Among 8 crystals of space group I-4m2, we seek one whose transverse speed of sound is 1.96 km/s, within 0.04 km/s. Calculations with PET-MAD-S 1.6 in UPET check the candidates one at a time. Past calculations have worked out the mean nearest-neighbour distance for each of these crystals. The table below collects them.

\begin{tabular}{lr}
\hline
candidate & mean nearest-neighbour distance (Å) \\
\hline
Al2InAs2P & 2.46 \\
In2CuSbS2 & 2.49 \\
In5SbAs2P2 & 2.62 \\
ZnHg2Te3 & 2.75 \\
In2CuPS2 & 2.42 \\
AlGa2P3 & 2.36 \\
In2CuAsS2 & 2.44 \\
In5Sb4As & 2.78 \\
\hline
\end{tabular}

The choice follows a trend seen in earlier results for crystals of space group I-4m2. In these crystals, the transverse speed of sound mostly falls as the mean nearest-neighbour distance rises. A larger mean nearest-neighbour distance usually means a lower transverse speed of sound.

We start with In2CuPS2. The result is 2.38 km/s.

The result is above the target. We turn to a crystal with a larger mean nearest-neighbour distance: In2CuSbS2, at 2.49 Å. Its result is 1.99 km/s.

That matches the target of 1.96 km/s. The search ends here, after two runs.